Screening crystals that contain sodium for a given formation energy

Among 9 crystals that contain sodium, the search looks for a formation energy of −3.0157 eV/atom, allowing 0.1000 eV/atom. Each candidate is calculated separately with PBE in SIESTA.

Previous calculations provide the following volume per atom for the candidates.

```
candidate             volume per atom (Å³)
Na3TiF8 (Cmcm)                        14.6
NaAgO (half-Heusler)                  15.6
Na4PtRuSb4 (C2/m)                     26.0
NaLaZr2O6 (I-42m)                     13.9
NaLiNi4O6 (P-3m1)                      9.4
Na2CuBiF6 (P4/mmm)                    18.4
CsNaCd8As6 (Pmmm)                     27.4
NaCu4Bi2 (R-3m)                       20.7
Na4NbSbAs4 (I222)                     29.2
```

Previous results on crystals that contain sodium indicate that the formation energy is mostly higher when the volume per atom is larger. This trend directs the search.

The search starts with CsNaCd8As6, which gives −0.2133 eV/atom.

Since the value is above the target, the search moves to a smaller volume per atom. NaLaZr2O6, at 13.9 Å³, yields −3.2342 eV/atom.

The last two results define a straight line that reaches the target at a volume per atom of about 14.9 Å³. The next candidate, Na3TiF8 (14.6 Å³), gives −3.0496 eV/atom.

The search ends with this crystal.